The task: find the biaxial strain in the (001) plane at which AgHgSI (Pmma) has a band gap of 2.366 eV, to within 0.005 eV. Each run is a G0W0@r2SCAN calculation in VASP 6.6.1. All structures had first been relaxed with a separate method, r2SCAN. Keep in mind that runs can be done at 0, +0.8, +1.6 and +2.4 % and nowhere in between.

A first run at 0 % gives 2.323 eV. The first result, taken at an end of the range, was too low. That leaves settings on one side only, so we go on with +0.8 %, which yields 2.365 eV. The result is within the tolerance, so no more runs are needed. The search took two runs.